### Search for a specified minimum direct gap among crystals that contain tin

Calculations with PBE in VASP 6.6.1 are used to search 9 crystals that contain tin for a minimum direct gap of 0.698 eV, within 0.060 eV. One candidate is calculated at a time.

Values of the mean nearest-neighbour distance from earlier calculations are available for all candidates and are tabulated below.

| candidate | structure | mean nearest-neighbour distance (Å) |
|---|---|---|
| SnSiO4 | F-43m | 1.67 |
| GeSnC14 | P-42m | 1.68 |
| Mg2HfSnO6 | P4/mmm | 2.18 |
| MgCu2SnS4 | I-4 | 2.36 |
| Hf2Sn3O10 | R-3m | 2.20 |
| Sn2CO6 | C222 | 1.64 |
| Zn4SnTeSe4 | R3m | 2.50 |
| NaLaSn2O6 | Fm-3m | 2.21 |
| MgSnO3 | R32 | 2.06 |

The selection relies on a trend seen in earlier results for crystals that contain tin: those with a larger mean nearest-neighbour distance mostly have a smaller minimum direct gap.

Starting with Hf2Sn3O10, the calculation yields a minimum direct gap of 1.741 eV.

Since the result exceeds the target, the next candidate should have a larger mean nearest-neighbour distance. This is Zn4SnTeSe4 (2.50 Å), which gives 0.660 eV.

The search is therefore complete, with this crystal as the result after two runs.